Which of 8 crystals of space group I4/mmm has an elastic constant C11 of 50.0 GPa, to within 10.0 GPa? The elastic constant C11 is calculated with PBE in VASP 6.6.1, one candidate at a time. We begin with the volume per atom of each candidate, known from previous calculations and set out below.

| candidate | volume per atom (Å³) |
|---|---|
| NaAgSe | 32.502 |
| Ba2HfO4 | 17.092 |
| Sc2InN3 | 12.071 |
| K5Ca2P3 | 31.886 |
| TaAl3 | 15.945 |
| YSc2N3 | 12.701 |
| Cs2CdCl4 | 35.431 |
| TiMo2 | 15.850 |

We are guided by earlier results for crystals of space group I4/mmm: within this group, a larger volume per atom mostly goes with a lower elastic constant C11. For the first candidate, NaAgSe, we obtain an elastic constant C11 of 20.4 GPa. Too low, so a smaller volume per atom is wanted. We take K5Ca2P3 (31.886 Å³), which yields 43.2 GPa. The search is complete: K5Ca2P3 gives 43.2 GPa, found after two runs.